The target is a density of 8.57 g/cm³ for NbAlPb2O6 (P4/mmm), within 0.01 g/cm³. I varied the strain along [110] under uniaxial stress and calculated each setting with PET-MAD-S 1.6 in UPET 0.3.1. I can only run it at 0, +1, +2 and +3 %.

I started at +1 %. That gives 8.53 g/cm³.

The current value is too low. The relevant fact here is that stretching a crystal usually lowers its density. Following it, the next setting is 0 %. That run gives 8.57 g/cm³.

That is within the tolerance, so the search stops here.